We look for the pressure at which Al4O5 (Cmcm) has a band gap of 1.05 eV. A difference of 0.01 eV is allowed. The runs use PBEsol in the unnamed plane-wave code. The choice is limited to 0, 2.5, 5, 7.5 and 10 GPa. A run at a setting in between is not possible.

Our first calculation is at 0 GPa. It yields 1.11 eV. The first setting lies at the end of the range. Its value is too high. So the search continues on the one side that is left, with 5 GPa. This gives 0.99 eV.

Fit a straight line to the last two points. It predicts the target at about 2.5 GPa. So we try 2.5 GPa, which gives 1.04 eV. The result lies within the tolerance of the target value. We stop.

The runs are summed up in the table that follows. They appear in the order in which they were made.

```
pressure (GPa)  band gap (eV)
0                        1.11
5                        0.99
2.5                      1.04
```